Here we search 9 crystals of space group R3m for a minimum direct gap of 3.4 eV, allowing 0.1 eV either way. Every calculation is a PBE run in Quantum ESPRESSO, made for one candidate before moving on.

The following table lists the mean nearest-neighbour distance of the candidates, as found in earlier calculations.

| candidate | mean nearest-neighbour distance (Å) |
|---|---|
| MgHgSe2 | 2.63 |
| MgSn4O5 | 2.16 |
| CaMgTeSe | 2.91 |
| MgScGaO4 | 1.99 |
| K2ZrAlBO6 | 1.83 |
| Ca3SiO5 | 1.97 |
| MgAl2O4 | 1.88 |
| GaAgSbCl | 2.55 |
| KBrO3 | 1.93 |

Among crystals of space group R3m, a larger mean nearest-neighbour distance has mostly gone with a smaller minimum direct gap in earlier results, and this guides which candidate to try.

For the first candidate, MgAl2O4, we obtain a minimum direct gap of 4.4 eV. To bring the value down, we move to MgSn4O5, whose mean nearest-neighbour distance of 2.16 Å is larger. Its result is 0.5 eV. The target has not been reached, and so the next choice is KBrO3, with a smaller mean nearest-neighbour distance (1.93 Å). This gives 3.8 eV. A straight line through the last two results puts the target at a mean nearest-neighbour distance of about 1.96 Å. Of the candidates left, Ca3SiO5 (1.97 Å) comes nearest, and it gives 3.3 eV. This is the crystal that meets the target of 3.4 eV, and we stop after four runs.